Finding the pressure at which Ba3HfTi2O9 (P4/mmm) reaches a target volume per atom

For Ba3HfTi2O9 (P4/mmm), which pressure brings the volume per atom to 13.0 Å³, within 0.1 Å³? We calculate it with PET-OMat-S, using UPET 0.3.1. Any run has to use one of 0, 3, 6 and 9 GPa. Settings in between are not available.

The first calculation is at 0 GPa, and it gives 13.7 Å³. We are too high at the moment. We know that pressure lowers the volume per atom. That points to 3 GPa, which gives 13.5 Å³. The linear estimate from the last two runs is about 10.5 GPa. The nearest setting we can use is 9 GPa: 13.0 Å³. This is close enough to 13.0 Å³, within the tolerance. The search ends after three runs.